A search among crystals that contain gallium for a wanted formation energy

Among 11 crystals that contain gallium, which one has a formation energy of −0.737 eV/atom, within 0.050 eV/atom? To answer this, we calculate the formation energy with PBE in Quantum ESPRESSO 7.5, one candidate after another. Earlier calculations give the mean nearest-neighbour distance for every candidate. The following table lists them.

| candidate | structure | mean nearest-neighbour distance (Å) |
|---|---|---|
| Cr4GaCuS8 | F-43m | 2.33 |
| Ti3GaN4 | Pm-3m | 2.14 |
| AlGa2As3 | P3m1 | 2.48 |
| LiGaIr4O8 | F-43m | 2.03 |
| Y6AlGaN8 | C2/m | 2.34 |
| Al5GaN6 | R3 | 1.91 |
| AlGa3P4 | P-4m2 | 2.38 |
| GaIn3As2N2 | Pm | 2.25 |
| Ga4InAs2P3 | R3m | 2.44 |
| GaIn4As4P | I4mm | 2.74 |
| YGaH2O4 | Pm | 1.44 |

Among crystals that contain gallium, a larger mean nearest-neighbour distance mostly goes with a higher formation energy. We use this to guide the search. The first candidate is Ga4InAs2P3. Its formation energy comes out as −0.325 eV/atom. This is too high. The next candidate should have a smaller mean nearest-neighbour distance. We take GaIn3As2N2, with a mean nearest-neighbour distance of 2.25 Å. It gives 0.089 eV/atom. The rule of thumb fails for GaIn3As2N2. Its result lies further from the target. So the mean nearest-neighbour distance is only a partial guide, and the search continues. Since the result lies above the target, the next candidate has a smaller mean nearest-neighbour distance. It is Al5GaN6, at 1.91 Å, and it gives −1.229 eV/atom. A straight line through the two latest results suggests a mean nearest-neighbour distance of about 2.04 Å. Since LiGaIr4O8 lies nearest, at 2.03 Å, it is calculated next. The value is −0.743 eV/atom. This crystal meets the requirement, and the search ends.